The aim is to find the biaxial strain in the (0001) plane that brings the band gap of NaBeSb (P6_3/mmc) to 1.29 eV, with a tolerance of 0.01 eV. Runs were done with HSE06@PBE in GPAW. All structures were relaxed with PBEsol before these calculations were carried out. The available settings are limited to -2.4, -1.6, -0.8 and 0 %.

The first run, at -0.8 %, gives 1.42 eV.

The value is above the target. Since a single run does not show which way to go, a second one was made at -1.6 %, giving 1.36 eV.

A linear estimate from the last two runs puts the target at about -2.53 %. The closest setting available, -2.4 %, was used and gives 1.29 eV.

The result is close enough to the target of 1.29 eV, and three runs were needed in total.